Consider AuBr (P4_2/ncm). Calculations with PBE+D3(BJ) in GPAW are used to find the number of layers at which its electron affinity equals 3.253 eV, to within 0.030 eV. Runs are available only at 1, 2, 3 and 5 layers, and no intermediate settings may be used.

Starting at 5 layers, we find 3.469 eV.

The value from the first run, made at an extreme setting, is too high. Because no setting lies further out on that side, the search must turn toward the others, and the next run, with 3 layers, gives 3.381 eV.

We are closer but not yet there, so we continue in the same direction to 1 layer, where we find 2.963 eV.

The results at 1 layer and 3 layers bracket the target, so we choose 2 layers between them. This gives 3.262 eV.

The result lies within the tolerance, and the search for 3.253 eV is complete after four runs.